Here we search for the strain along [0001] under uniaxial stress that gives ScGaCu2O4 (P-3m1) a volume per atom of 12.488 Å³, with a tolerance of 0.006 Å³, by running MACE-MPA-0 calculations in MACE. Runs are available at -1.6, -0.8, 0, +0.8 and +1.6 % and at no other settings.

To begin, we try -0.8 %. The result is 12.388 Å³. It helps to recall that stretching a crystal usually gives it more volume. With the value too low, this points us toward +0.8 %, which gives 12.451 Å³. The straight line through our last two points crosses the target near +1.74 %. Running at +1.6 %, the closest setting, gives 12.484 Å³. This lies within the tolerance, so we are done.